# Finding the biaxial strain in the (111) plane that gives ScN (rock salt) a chosen volume per atom

Which biaxial strain in the (111) plane gives ScN (rock salt) a volume per atom of 11.356 Å³, within 0.030 Å³? This is found by calculation, with PBEsol in SIESTA. No setting other than 0, +1, +2 and +3 % can be run.

Starting at 0 %, the value comes out at 11.173 Å³. The value so far is too low. Since stretching a crystal usually gives it more volume, the next setting is +1 %, on the side this points to. It gives 11.347 Å³. This lies close enough to the target of 11.356 Å³, and the search stops after two runs.